### Search over biaxial strain in the (010) plane for a target band gap of Hf2GeSnO8 (Cmmm)

The task is to find the biaxial strain in the (010) plane at which the band gap of Hf2GeSnO8 (Cmmm) reaches 2.38 eV, within 0.03 eV. This is determined by calculations with r2SCAN in VASP 6.6.1. Runs are limited to -1.5, -0.75, 0, +0.75 and +1.5 %.

At +0.75 %, the calculated value is 2.53 eV. Too high. With a single point the direction is undetermined, so -0.75 % is tried next and gives 2.79 eV. A straight line through the last two points meets the target at about +1.62 %, so the next run is at +1.5 %, the nearest available setting. It gives 2.38 eV. This meets the target of 2.38 eV within the tolerance, and the search stops here.